Finding the biaxial strain in its plane that gives GeS (single layer) the right minimum direct gap

The aim here is to find the biaxial strain in its plane at which the minimum direct gap of GeS (single layer) reaches 1.975 eV, within 0.006 eV. Calculations with PBE in Quantum ESPRESSO provide the answer. Runs are available at -0.5, 0, +0.5 and +1 % and at no other settings.

A first calculation at 0 % yields 1.895 eV. Too low, then. With just one result there is no telling which way to turn, so the search tries +1 % next and obtains 1.972 eV. The run at +1 % gives 1.972 eV, close enough to 1.975 eV. The search is complete.